Our task is to find the thickness of a film with (100) faces at which CuAu2Pt3 (C2/m) has a mean nearest-neighbour distance of 2.63 Å, within 0.01 Å. Calculations with EAM, run in LAMMPS 22 Jul 2025, will answer it. Only the settings 4.2, 8.5, 12.7 and 17 Å are open to calculation, and no values in between can be tried.

Starting at 4.2 Å, we find 2.59 Å. Starting at an end of the range gave a value that was too low. That leaves a single direction to search in, and the next choice is 8.5 Å. It yields 2.64 Å. This result lies within the tolerance, which completes the search.